Looking through crystals of three elements for a target value of elastic constant C44

Using the unnamed code with r2SCAN+SOC, candidates among 9 crystals of three elements are calculated one by one until one has an elastic constant C44 of 43.16 GPa, within 3.00 GPa. Known mean nearest-neighbour distance values for the candidates, from earlier calculations:

```
candidate     structure  mean nearest-neighbour distance (Å)
Ga7Sb3As4            R3                                 2.50
Al4PN3            P-43m                                 1.99
NbRuSb     half-Heusler                                 2.67
Y2InPb5          I4/mmm                                 3.38
Cs2SnCl6          Fm-3m                                 2.73
AlIn2Sb3          P-3m1                                 2.95
Sr3BiN            Pm-3m                                 2.83
Ga7Sb3P4             R3                                 2.43
Cs2SnBr6          Fm-3m                                 2.91
```

Among crystals of three elements, a larger mean nearest-neighbour distance mostly goes with a lower elastic constant C44, according to earlier results. The choice follows this.

1. For Sr3BiN, taken first, the elastic constant C44 is 39.18 GPa.
2. To bring the value up, Cs2SnCl6 is chosen (mean nearest-neighbour distance 2.73 Å, smaller). Result: 7.89 GPa.
3. The result for Cs2SnCl6 moved away from the target, against the rule of thumb. So the mean nearest-neighbour distance is not all that counts. To bring the value up, Ga7Sb3As4 is chosen (mean nearest-neighbour distance 2.50 Å, smaller). Result: 36.79 GPa.
4. Linear estimate: target at a mean nearest-neighbour distance near 2.45 Å. Of the remaining candidates, Ga7Sb3P4 at 2.43 Å comes closest. Result: 41.40 GPa.

Close enough to 43.16 GPa, so this crystal is the answer. Stopped after four runs.